Target: a density of 4.66 g/cm³ ± 0.01 g/cm³ for Ga3AlAs4 (P-4m2), by adjusting the biaxial strain in the (001) plane. Calculations: GFN1-xTB, tblite. Settings available for runs: -1, 0, +1 and +2 %. Intermediate values are not covered.

Starting at 0 %, the result is 4.75 g/cm³.

The current result is too high, and stretching a crystal usually lowers its density. The search therefore moves to +1 % and obtains 4.70 g/cm³.

From a linear estimate the target lies at about +1.8 %. Running at the nearest setting, +2 %, yields 4.66 g/cm³.

That is close enough to the target of 4.66 g/cm³, and no further runs are needed.